Goal: find which of 16 crystals of space group Cm comes to a volume per atom of 31.0 Å³, within 0.8 Å³. I ran PBEsol in Quantum ESPRESSO, one candidate after another. For each candidate the mean atomic mass is already known and given here.

<table>
<tr><th>candidate</th><th>mean atomic mass (u)</th></tr>
<tr><td>AlGaIn2S5O</td><td>50.3</td></tr>
<tr><td>Ta2W3MoC6</td><td>90.1</td></tr>
<tr><td>ScAlGaInO6</td><td>35.2</td></tr>
<tr><td>CdGe2SnN4</td><td>54.1</td></tr>
<tr><td>In3AsP2</td><td>80.2</td></tr>
<tr><td>ZnCd2Se2S</td><td>80.0</td></tr>
<tr><td>AlGaIn4N6</td><td>53.3</td></tr>
<tr><td>Ga3Sb3As4P2</td><td>78.0</td></tr>
<tr><td>Sc3AlIn3N7</td><td>43.2</td></tr>
<tr><td>Ga5InAs3P3</td><td>65.1</td></tr>
<tr><td>Ga5BP6</td><td>45.4</td></tr>
<tr><td>Ga4SbAs2P</td><td>72.7</td></tr>
<tr><td>YSc2AlN4</td><td>32.7</td></tr>
<tr><td>Zn2CdHgTe4</td><td>119.3</td></tr>
<tr><td>MgZn2CdTe4</td><td>97.2</td></tr>
<tr><td>Ga3InO6</td><td>42.0</td></tr>
</table>

The choice follows a trend seen earlier among crystals of space group Cm, where a higher mean atomic mass mostly goes with a larger volume per atom. The search starts at Ga5InAs3P3, whose volume per atom is 22.2 Å³. That is too low, so next is a crystal with a higher mean atomic mass: MgZn2CdTe4, with 97.2 u. It gives 30.8 Å³. That matches the target of 31.0 Å³ within the tolerance, so this crystal is the one, found after two runs.